We look for the biaxial strain in the (11-20) plane at which CrW4 (R-3m) has a mean nearest-neighbour distance of 2.622 Å, within 0.006 Å, using PBE in CP2K 2026.2. Runs are possible only at the following settings: -3, -2, -1 and 0 %.

Starting at 0 %, we get 2.693 Å. Because stretching a crystal usually moves its atoms apart, a value that is too high calls for -1 % next. This run gives 2.666 Å. A straight line through the last two runs reaches the target at about -2.6 %. The nearest available setting is -3 %, which gives 2.606 Å. A linear estimate from the last two runs puts the target near -2.5 %. We run at -2 %, the closest setting available, and get 2.636 Å. Neither -3 % nor -2 % gives a result within the tolerance, although the target of 2.622 Å lies between them and no setting lies between the two. Of these, -2 % is closest, with 2.636 Å. Drawing a straight line between the two results, the target would be reached at about -2.5 %.